Here we search 8 crystals of two elements for a density of 4.0 g/cm³, to within 0.2 g/cm³. Each candidate is calculated in turn with PBE, using VASP. Already known for all candidates is the mean atomic mass, listed below.

| candidate | mean atomic mass (u) |
|---|---|
| DyBe (P6_3/mmc) | 85.76 |
| RbH3 (Cmm2) | 22.12 |
| BeS (P-42_1c) | 20.54 |
| TaAs (CsCl type) | 127.94 |
| SnTe2 (fluorite) | 124.64 |
| Ca3Zr (Cu3Au type) | 52.86 |
| Al3Os (P4/mmm) | 67.79 |
| LiBe2 (CdI2 type) | 8.32 |

Among crystals of two elements, a higher mean atomic mass has mostly gone with a higher density in earlier results. That is used here to pick candidates. Candidate one is Al3Os, and it gives 7.8 g/cm³. Above target. Next is RbH3, chosen for its lower mean atomic mass (22.12 u), and it gives 2.5 g/cm³. The result is below the target. Moving to a higher mean atomic mass, we try Ca3Zr (52.86 u), which gives 2.6 g/cm³. The results so far, together with the search rule, narrow the wanted mean atomic mass to between 52.86 u and 67.79 u. Unfortunately, no candidate left to try falls there, so the search ends here. The closest value we saw was 2.6 g/cm³, for Ca3Zr.